Among 10 crystals that contain yttrium, we look for one with an elastic constant C44 of 47.1 GPa within 3.0 GPa. The elastic constant C44 is calculated for one candidate at a time with PBEsol in the unnamed code.

Previous calculations give the mean nearest-neighbour distance of all candidates. They are shown in the following table.

```
candidate	mean nearest-neighbour distance (Å)
KYF4 (R-3m)	2.2875
Y2GaInO6 (P-6m2)	2.0577
Y4HfN5 (I4/m)	2.3220
YNiBi (half-Heusler)	2.7673
Y2O3 (P-3m1)	2.2572
Y2ZnPt (P4/mmm)	3.0017
Y2Mn2O7 (Fd-3m)	1.9654
YScInN3 (I4mm)	2.2525
Y6Al2N (Fm-3m)	2.5550
YMg (CsCl type)	3.2555
```

For crystals that contain yttrium, earlier results link the mean nearest-neighbour distance to the elastic constant C44. Those with a larger mean nearest-neighbour distance mostly have a lower elastic constant C44. The search makes use of this trend. The search starts with Y4HfN5, which gives 134.2 GPa. Too high a result calls for a larger mean nearest-neighbour distance. The candidate YMg, at 3.2555 Å, gives 40.2 GPa. Since the value is too low, Y2ZnPt is taken next for its smaller mean nearest-neighbour distance of 3.0017 Å. The result is 41.6 GPa. The value lies below the target. The next choice is YNiBi, with a smaller mean nearest-neighbour distance of 2.7673 Å. It gives 46.6 GPa. This crystal meets the target within the tolerance. The search is complete.